For Al3Ga2InP6 (Pm), we search for the biaxial strain in the (010) plane that yields a volume per atom of 21.23 Å³, allowing a deviation of 0.02 Å³. Each trial is a calculation with PBEsol in VASP. For this question we are restricted to runs at 0, +0.5, +1 and +1.5 %.

The search opens with a run at 0 %, and the result is 21.07 Å³. The result up to this point is too low. It is known that stretching a crystal usually gives it more volume, so the setting has to be shifted accordingly, and with +0.5 % the calculation gives 21.22 Å³. This meets the target: at +0.5 % the result is 21.22 Å³, reached after two runs in all.